Among 8 crystals that contain lead, one with an elastic constant C11 of 194.4 GPa to within 6.0 GPa is sought. Candidates are calculated one after another, using vdW-DF-C09 in SIESTA. The volume per atom of each candidate is known from earlier calculations and is listed below.

```
candidate         structure  volume per atom (Å³)
CdPbSeS                 R3m                 24.28
SnPbO2               P4/nmm                 19.05
AgPb              CsCl type                 23.12
BaPbO3     cubic perovskite                 16.20
Sr2PbO4              I4/mmm                 16.47
PdPb2                I4/mmm                 23.90
HfTiPb2O6            P4/mmm                 13.08
Ag2PbS2               P-3m1                 21.54
```

The selection relies on a trend seen in earlier results for crystals that contain lead: a larger volume per atom mostly accompanies a lower elastic constant C11.

The search begins with CdPbSeS, which gives 86.9 GPa.

With the value too low, the next choice is SnPbO2, whose volume per atom of 19.05 Å³ is smaller. The calculation gives 79.5 GPa.

For SnPbO2, the result departs from the target instead of approaching it. This indicates that the volume per atom does not account for everything. The search continues nonetheless. With the value too low, the next choice is BaPbO3, whose volume per atom of 16.20 Å³ is smaller. The calculation gives 231.7 GPa.

Joining the two latest results by a straight line gives a volume per atom of roughly 16.90 Å³ for the target. Among those left, Sr2PbO4, with 16.47 Å³, lies nearest. Its result is 194.4 GPa.

Sr2PbO4 meets the target with 194.4 GPa, after four runs.